The question addressed here is at which pressure the lattice parameter c of TiO2 (P4_2/mnm) comes to 2.933 Å within 0.001 Å. Calculations with PBEsol in Quantum ESPRESSO provide the answer. Calculations are available only at the settings 0, 3, 6 and 12 GPa.

Starting at 0 GPa, the calculation returns 2.940 Å.

Physical reasoning fixes the next step. The present value is too high, and pressure usually shortens the lattice parameters, so the search continues with 3 GPa, giving 2.933 Å. The target of 2.933 Å is thereby met within the tolerance, and the search ends after two runs.